The question addressed here is at which biaxial strain in the (0001) plane the volume per atom of NiSb (NiAs type) comes to 17.982 Å³, allowing a deviation of 0.050 Å³. Calculations with MACE-MPA-0, run in MACE 0.3.16, are used to answer it. Because runs are possible only at -2, -1, 0, +1 and +2 %, any setting outside this list lies beyond what the data set can address.

The initial run is made at 0 % and gives 17.749 Å³.

The value so far was too low, and since stretching a crystal usually gives it more volume, the search moved to +1 %, which gave 17.988 Å³.

As this lies within the tolerance of the target, the search ended at this point.

An interpolation between the runs places the setting for exactly 17.982 Å³ at about +0.97 %.